# Finding the biaxial strain in the (0001) plane that gives GaN (wurtzite) a chosen volume per atom

Which biaxial strain in the (0001) plane gives GaN (wurtzite) a volume per atom of 11.69 Å³, within 0.01 Å³? To find out, we calculate the volume per atom with r2SCAN in GPAW at several settings. Only the settings -0.5, 0, +0.5 and +1 % are open to calculation, and no values in between can be tried.

We begin at +1 % and obtain 11.86 Å³.
So far the value is too high. Physics gives a clear hint here: stretching a crystal usually gives it more volume. Following that hint, we move to 0 % and obtain 11.69 Å³.
This meets the tolerance, and no further runs are needed.